The task is to find, among 10 crystals that contain tungsten, one whose formation energy is −0.857 eV/atom to within 0.010 eV/atom. Each candidate is calculated in turn with PET-OMat-S+D3(BJ) in UPET 0.3.1. Before starting, it helps to look at what is already known. The mean nearest-neighbour distance of each candidate has been calculated before and is given below.

| candidate | mean nearest-neighbour distance (Å) |
|---|---|
| WTeSe (P-6m2) | 2.63 |
| W2SeS3 (Pmn2_1) | 2.43 |
| W3MoTe2SeS5 (Pm) | 2.46 |
| W4Se3S5 (Cm) | 2.44 |
| W2TeS3 (Pmc2_1) | 2.46 |
| WMo3S8 (Pmm2) | 2.40 |
| W4TeSe6S (Cm) | 2.52 |
| W2Se3S (P-3m1) | 2.49 |
| WSeS (Cm) | 2.45 |
| WMoTeS3 (Pm) | 2.45 |

Earlier results for crystals that contain tungsten show that those with a larger mean nearest-neighbour distance mostly have a higher formation energy. We use this to guide the choice.

We begin with WSeS, which gives −0.751 eV/atom. The result is above the target, so the next candidate should have a smaller mean nearest-neighbour distance. We take WMo3S8, whose mean nearest-neighbour distance is 2.40 Å, and get −0.997 eV/atom. The linear estimate gives a mean nearest-neighbour distance of about 2.43 Å. The nearest candidate left is W2SeS3, whose mean nearest-neighbour distance is 2.43 Å, and its result is −0.853 eV/atom. So this crystal fits the target within the tolerance, and we stop here.